**Searching crystals that contain niobium for a target density of states near the Fermi level**

The runs below search 14 crystals that contain niobium for one with a density of states near the Fermi level of 0.41 states/eV per atom, within 0.03 states/eV per atom. Candidates are taken in turn, and each is calculated with LDA in Quantum ESPRESSO 7.5.

For each candidate, the mean nearest-neighbour distance is already available from earlier calculations and is collected in the table that follows.

```json
[
  {"candidate": "NbAl2Ir", "structure": "P4/mmm", "mean nearest-neighbour distance (Å)": 2.734},
  {"candidate": "Nb2W", "structure": "I4/mmm", "mean nearest-neighbour distance (Å)": 2.755},
  {"candidate": "HfNb2CN2", "structure": "P3m1", "mean nearest-neighbour distance (Å)": 2.199},
  {"candidate": "NbAs", "structure": "rock salt", "mean nearest-neighbour distance (Å)": 2.592},
  {"candidate": "NbS", "structure": "I4_1md", "mean nearest-neighbour distance (Å)": 2.477},
  {"candidate": "NbMo", "structure": "I4_1/amd", "mean nearest-neighbour distance (Å)": 2.747},
  {"candidate": "TiNbN2", "structure": "P4/mmm", "mean nearest-neighbour distance (Å)": 2.131},
  {"candidate": "Nb4VN5", "structure": "P-6m2", "mean nearest-neighbour distance (Å)": 2.162},
  {"candidate": "ZrNbO4", "structure": "P-4m2", "mean nearest-neighbour distance (Å)": 2.055},
  {"candidate": "NbMoN2", "structure": "Pmm2", "mean nearest-neighbour distance (Å)": 2.174},
  {"candidate": "NbW2Mo3", "structure": "C2/m", "mean nearest-neighbour distance (Å)": 2.702},
  {"candidate": "NbS", "structure": "NiAs type", "mean nearest-neighbour distance (Å)": 2.486},
  {"candidate": "Nb2W3C2N3", "structure": "Pm", "mean nearest-neighbour distance (Å)": 2.172},
  {"candidate": "Y2ScNb", "structure": "Pmm2", "mean nearest-neighbour distance (Å)": 3.151}
]
```

Since earlier results for crystals that contain niobium show that those with a larger mean nearest-neighbour distance mostly also have a higher density of states near the Fermi level, the mean nearest-neighbour distance served as a guide in choosing the next candidate.

For NbS (I4_1md), the first crystal tried, the result is 0.55 states/eV per atom. That result is too high, so the next candidate is a crystal with a smaller mean nearest-neighbour distance: HfNb2CN2, whose mean nearest-neighbour distance is 2.199 Å. It gives 0.40 states/eV per atom. With this the search ended, since this crystal meets the target of 0.41 states/eV per atom, after two runs in total.